The question here is at which biaxial strain in the (001) plane the birefringence of Ba2TiSnO6 (Fm-3m) reaches -0.0061, within 0.0004. We answer it with PBEsol calculations in VASP 6.6.1. The available settings for this search are -2.4, -1.2, 0, +1.2 and +2.4 %, so the answer has to be taken from these alone.

The initial setting is +1.2 %, and it gives 0.0017. This is too high, and a single run does not show which way to go. A second run at -1.2 % gives -0.0026. From a straight line through the latest two values, the target falls at roughly -3.2 %. Running the nearest setting, -2.4 %, gives -0.0061. This lies within the tolerance, which completes the search.

The runs are gathered below in the order they were performed.

| strain (%) | birefringence, extraordinary less ordinary index |
|---|---|
| 1.2 | 0.0017 |
| -1.2 | -0.0026 |
| -2.4 | -0.0061 |